Which of 15 crystals that contain zirconium has a volume per atom of 10.1 Å³, within 0.2 Å³? The volume per atom is calculated for one candidate at a time, with HSE06 in the unnamed code.

Candidates and their known mean atomic mass:

```
candidate                  mean atomic mass (u)
ZrAl2PbO6 (R32)                            44.8
ZrTi2N (Cmmm)                              50.2
ZrO2 (fluorite)                            41.1
ZrSiC2 (P-4m2)                             35.8
ZrO2 (rutile)                              41.1
ZrNi2Si2 (I4/mmm)                          53.0
SrZrAl2O6 (R32)                            32.9
CaZrAl2O6 (R32)                            28.1
Zr3SnO8 (I-42m)                            43.4
Zr2TiSnO8 (Pmma)                           39.8
Zr4Ti3SnO16 (Pmm2)                         36.8
BaZrO3 (cubic perovskite)                  55.3
ZrTi2O (Cmmm)                              50.7
ZrSnPb2O6 (Pmm2)                           72.0
ZrTi2C (Cmmm)                              49.7
```

Earlier results for crystals that contain zirconium show a trend. Those with a higher mean atomic mass mostly have a larger volume per atom. This guides the choice of the next candidate.

1. The search starts with ZrSnPb2O6, which gives 14.1 Å³.
2. Too high. So the next pick has a lower mean atomic mass. ZrTi2C, with 49.7 u, gives 15.8 Å³.
3. The rule of thumb fails for ZrTi2C. Other factors besides the mean atomic mass matter. The search continues. A lower mean atomic mass should bring the value down, so we try CaZrAl2O6 (28.1 u) and find 9.8 Å³.
4. A straight line through the last two results puts the target at a mean atomic mass of about 29.2 u. SrZrAl2O6 comes nearest among those left, at 32.9 u. It gives 10.2 Å³.

Done. SrZrAl2O6, with 10.2 Å³. Total: four runs.